Calculations with PBEsol, run in VASP 6.6.1, were set up to find the strain along [001] under uniaxial stress at which the band gap of BaLiF3 (cubic perovskite) reached 6.53 eV, give or take 0.01 eV. Only a fixed set of settings was available for the simulations: 0, +1, +2 and +3 %.

At 0 %, the starting point, the result was 6.61 eV. The first run had used the setting at one end of the range, and its value came out too high. That left only settings on one side, so the next run used +2 %, which gave 6.46 eV. According to a linear estimate from the last two points, the target lay at about +1.1 %. The run at +1 %, the nearest setting, gave 6.54 eV. The value was within the tolerance of the target, which ended the search after three runs.

The table below lists every run described above, in the order in which it was made.

| strain (%) | band gap (eV) |
|---|---|
| 0 | 6.61 |
| 2 | 6.46 |
| 1 | 6.54 |